Goal: a Young's modulus of 402.9 GPa, within 20.0 GPa. Candidates: 12 crystals that contain boron. Method: PET-OMAD-S in UPET, one candidate per run. Each candidate's formation energy has been calculated before. The values are listed below.

```
candidate           formation energy (eV/atom)
TiNbB4 (P6/mmm)                        -0.9730
HfTa3B8 (P6/mmm)                       -0.8136
SrTiB4C4 (P4/m)                        -0.1439
ZrNbB4 (P6/mmm)                        -0.9461
Ga2BAs3 (P3m1)                         -0.0409
Cd3Pb3B2C2 (P-6m2)                      1.1897
GaB4P5 (Cm)                            -0.3257
BSb (zinc blende)                       0.3607
YVB4 (Pmmm)                            -0.6304
Zr2AlB6 (R-3m)                         -0.6982
TaV2B6 (R-3m)                          -0.7496
BP (zinc blende)                       -0.4430
```

For crystals that contain boron, a higher formation energy mostly means a lower Young's modulus. We use this to choose the next candidate. The first candidate is ZrNbB4. Its Young's modulus comes out at 461.5 GPa. Above the target. Next candidate: Zr2AlB6, with a higher formation energy of -0.6982 eV/atom. Result: 413.8 GPa. That matches the target. The search stops here.